## Minimum direct gap of H2C4SN (P2_1/c) as a function of pressure

H2C4SN (P2_1/c): the pressure that gives a minimum direct gap of 2.599 eV within 0.010 eV is sought. Each run uses rVV10 in VASP. We can compute at 0, 1.5, 3, 4.5 and 6 GPa, and at no setting in between.

At 0 GPa the result is 2.802 eV. Too high on the first run, which already used an extreme setting. The search can only continue on the opposite side. 1.5 GPa gives 2.710 eV. The last two runs put the target at about 3.3 GPa on a straight line. The closest setting, 3 GPa, gives 2.647 eV. Drawing a line through the last two results gives about 4.1 GPa. At 4.5 GPa the result is 2.593 eV. The target is met within tolerance after four runs. No further runs.

All runs described above are listed below in the order they were made.

```
pressure (GPa),minimum direct gap (eV)
0,2.802
1.5,2.710
3,2.647
4.5,2.593
```